The question here is which of 10 crystals with the rutile structure has a static permittivity of 26, within 1, where the static permittivity is calculated with PBEsol in VASP one candidate at a time. The table below collects the minimum direct gap for every candidate, taken from earlier calculations.

<table>
<tr><th>candidate</th><th>minimum direct gap (eV)</th></tr>
<tr><td>MgBr2</td><td>3.10</td></tr>
<tr><td>CeO2</td><td>2.20</td></tr>
<tr><td>MgH2</td><td>4.41</td></tr>
<tr><td>CaCl2</td><td>5.26</td></tr>
<tr><td>HfO2</td><td>3.89</td></tr>
<tr><td>TiO2</td><td>1.83</td></tr>
<tr><td>MgCl2</td><td>4.57</td></tr>
<tr><td>MgF2</td><td>6.92</td></tr>
<tr><td>ZnF2</td><td>3.37</td></tr>
<tr><td>ThO2</td><td>4.21</td></tr>
</table>

To pick candidates, we rely on what earlier results for crystals with the rutile structure show: those with a larger minimum direct gap mostly have a lower static permittivity.

The first candidate is ZnF2, and its static permittivity comes out as 8.

Below target. The next choice is MgBr2, with a smaller minimum direct gap of 3.10 eV. Its result is 10.

Because the result is too low, we choose CeO2 next, whose minimum direct gap of 2.20 eV is smaller. Its value is 25.

That matches the target of 26 closely enough, and this crystal is the one the search was after.